The task is to find, among 11 crystals that contain silicon, one whose density equals 5.63 g/cm³ within 0.20 g/cm³. Calculations with PBEsol in VASP are done one candidate at a time.

Below, the candidates appear with their known mean atomic mass.

```
candidate    structure  mean atomic mass (u)
HfNb2Si6          C222                    59
ZrNbSiGe          Pmm2                    71
NbSi2           P6_222                    50
CoNiMoSi6         Imm2                    42
Mg2SiGeAs4         I-4                    56
Zr2Si3Ge3C2        R3m                    51
Si3N4             P31c                    20
SiSnPb2P4          I-4                    86
La2HgSi2Pb        Imm2                   124
CaHfNi4Si4        C2/m                    57
Co3RuSi3Ge          R3                    54
```

We draw on earlier results for crystals that contain silicon. In these, a higher mean atomic mass usually comes with a higher density. The search is guided accordingly.

First, SiSnPb2P4 is calculated. Its density is 5.98 g/cm³. This is too high. The next candidate should have a lower mean atomic mass. We take HfNb2Si6, with a mean atomic mass of 59 u. It gives 6.64 g/cm³. The rule of thumb fails for HfNb2Si6. Its result lies further from the target. So the mean atomic mass is only a partial guide, and the search continues. With the value too high, the next candidate is CoNiMoSi6, with a lower mean atomic mass (42 u). It yields 5.16 g/cm³. On a linear estimate, the target corresponds to a mean atomic mass of about 47 u. The nearest remaining candidate is NbSi2, with a mean atomic mass of 50 u. It yields 5.74 g/cm³. This is the crystal we were looking for.